For Si2GeC5 (Cm), we search for the strain along [100] under uniaxial stress that brings the transverse strain to 0.121 %. A result within 0.020 % counts as a match. The method is r2SCAN, and the program is GPAW 26.7.0. Only the following settings are possible for the runs: -2, -1, +1 and +2 %.

The first result, at +2 %, is −0.206 %.
It is known that a crystal that is stretched in one direction usually shrinks across it. The current value is too low, so the next setting was −1 %. This run gave 0.113 %.
This is within the tolerance of the target, so the search ends.